## Determination of the biaxial strain in the (001) plane that yields a target mean nearest-neighbour distance in HfTiB2 (P2_1/m)

Calculations with PBE in GPAW are used to find the biaxial strain in the (001) plane at which the mean nearest-neighbour distance of HfTiB2 (P2_1/m) is 2.1385 Å, within 0.0010 Å. The set of settings at which runs are possible is limited to -1, -0.5, 0, +0.5 and +1 %.

The search begins at 0 %, where the value is 2.1419 Å. The current value is too high. It is known that stretching a crystal usually moves its atoms apart. The search therefore moves to -0.5 %, which yields 2.1366 Å. Between -0.5 % and 0 %, two neighbouring settings, the result passes through the target value of 2.1385 Å, yet neither setting gives a result within the tolerance. -0.5 % is the closer of the two, with 2.1366 Å. By linear interpolation, the target would be reached at about -0.32 %.